From a set of 12 crystals of three elements, a crystal with a formation energy of -2.773 eV/atom, within 0.100 eV/atom, is to be found. For this, SevenNet-l3i5 calculations in SevenNet 0.13.0 are carried out on one candidate after another.

Earlier calculations provide the mean nearest-neighbour distance for every candidate. These values are given in the following table.

| candidate | structure | mean nearest-neighbour distance (Å) |
|---|---|---|
| Ta2IrW | Heusler | 2.7827 |
| Al3SbAs2 | I-4m2 | 2.5418 |
| Mn3BeSe4 | P-43m | 2.3954 |
| MnCrAs2 | Pmc2_1 | 2.3871 |
| ScRh3C | Pm-3m | 2.2229 |
| Na2PtH6 | Fm-3m | 1.8633 |
| HfSiO4 | P-4m2 | 1.8845 |
| Mg3SiO5 | P4/nmm | 1.8127 |
| Zr3HfS8 | I-42m | 2.5694 |
| InCu2Ag | Pm | 2.6864 |
| HfTiO4 | I4_1/a | 1.9055 |
| SnSiO4 | P-42_1m | 1.8451 |

Earlier results show a trend for crystals of three elements: those with a larger mean nearest-neighbour distance mostly have a higher formation energy. Candidates are chosen with this in mind.

Beginning with HfSiO4, the calculation yields a formation energy of -2.627 eV/atom. The result lies above the target. Moving to a smaller mean nearest-neighbour distance, the next candidate is SnSiO4 (1.8451 Å), which gives -2.011 eV/atom. The result for SnSiO4 moved away from the target, contrary to the rule of thumb, which shows that the mean nearest-neighbour distance is not the only factor. The search continues. To bring the result down, a candidate with a smaller mean nearest-neighbour distance is needed. The next calculation is for Mg3SiO5, with a mean nearest-neighbour distance of 1.8127 Å, and gives -2.732 eV/atom. The result matches the target of -2.773 eV/atom within the tolerance, so this crystal is the one sought, found after three runs.